The target is an in-plane stress of 2.293 GPa ± 0.300 GPa for SnO (P4/nmm). The biaxial strain in the (001) plane is varied, and each setting is evaluated with revPBE+D3(BJ) in CP2K 2026.2. No settings other than -1.6, -0.8, +0.8 and +1.6 % are accessible in the calculations.

The first run, at -0.8 %, gave -1.317 GPa. It is known that more stretching needs more tensile stress. Because the current value is too low, +0.8 % was chosen next, and it yielded 1.238 GPa. A linear estimate from the last two results places the target near +1.46 %. The closest available setting is +1.6 %, which gave 2.395 GPa. This lies within the tolerance, and the search was completed.